**Which of the crystals that contain nitrogen has the band gap I am after**

Question for this entry: which of the 10 crystals that contain nitrogen reaches a band gap of 3.55 eV (within 0.10 eV)? Each candidate gets its own SCAN calculation in GPAW. The structures are not relaxed at this level. I took them from an LDA relaxation done beforehand.

The table below gives the mean atomic mass of each candidate, which I already had.

\begin{tabular}{lr}
\hline
candidate & mean atomic mass (u) \\
\hline
Al5InN6 (R3) & 27.8 \\
GaN (wurtzite) & 41.9 \\
Al2Ga2P3N (Amm2) & 37.5 \\
TiTaN2 (P-6m2) & 64.2 \\
ScAlInN3 (P3m1) & 38.1 \\
Al2GaAsN2 (I-4m2) & 37.8 \\
Al5GaN6 (R3) & 24.1 \\
YScAlN3 (P3m1) & 33.8 \\
Ga4P3N (Amm2) & 48.2 \\
Al2InAsN2 (I-4m2) & 45.3 \\
\hline
\end{tabular}

For crystals that contain nitrogen, earlier results suggest that when the mean atomic mass is higher, the band gap is mostly smaller. That guides my next pick. I started with Al2GaAsN2 and got 0.00 eV. Below target. Next candidate: Al5GaN6, mean atomic mass 24.1 u, which is lower. It gives 4.57 eV. By a straight line through the last two points, the target lies at a mean atomic mass of about 27.2 u. Of the candidates left, Al5InN6 is closest with 27.8 u. It gives 3.62 eV. This is within tolerance, so the search ends here after three runs.